**Worked example: which biaxial strain in the (0001) plane yields the wanted density for Sc3Al2N5 (R-3m)**

The task is to find the biaxial strain in the (0001) plane that brings the density of Sc3Al2N5 (R-3m) to 4.183 g/cm³, within 0.008 g/cm³. Each run is a calculation with PET-OMat-S+D3(BJ) in UPET 0.3.1. The calculations are limited to the settings 0, +0.8, +1.6 and +2.4 %.

The first run is at +0.8 %. It gives 4.234 g/cm³.

The value so far is too high. We know that stretching a crystal usually lowers its density. This tells us which side to search. The next setting is +2.4 %, and it gives 4.129 g/cm³.

A straight line through the last two runs reaches the target at about +1.58 %. The nearest available setting is +1.6 %. It gives 4.181 g/cm³.

The tolerance is met. The search took three runs.